## Matching a target minimum optical phonon frequency within crystals of space group P3m1 that contain hydrogen

Candidates from 15 crystals of space group P3m1 that contain hydrogen are calculated one by one with PET-OMAD-S in UPET until one has a minimum optical phonon frequency of 156.96 cm⁻¹ within 5.00 cm⁻¹.

The table gives the known mean atomic mass of each candidate.

| candidate | mean atomic mass (u) |
|---|---|
| BaAlGeH | 59.5 |
| CaAlSiH | 24.0 |
| CaGaGeH | 45.9 |
| SrGaGeH | 57.7 |
| SrAlSiH | 35.9 |
| RbGaSbH | 69.5 |
| SrAlSnH | 58.6 |
| CaGaSnH | 57.4 |
| BaAlSiH | 48.4 |
| SrGaSnH | 69.3 |
| CaGaSiH | 34.7 |
| SrGaSiH | 46.6 |
| AlGePbH | 77.0 |
| BaGaSnH | 81.7 |
| CaGeBH | 31.1 |

Among crystals of space group P3m1 that contain hydrogen, a higher mean atomic mass has mostly gone with a lower minimum optical phonon frequency in earlier results. The choice is guided by this.

1. For the first candidate, CaGaGeH, the minimum optical phonon frequency is 143.36 cm⁻¹.
2. Too low. The next candidate has a lower mean atomic mass: SrAlSiH, at 35.9 u, gives 157.63 cm⁻¹.

The search therefore ends here, with this crystal as the one sought.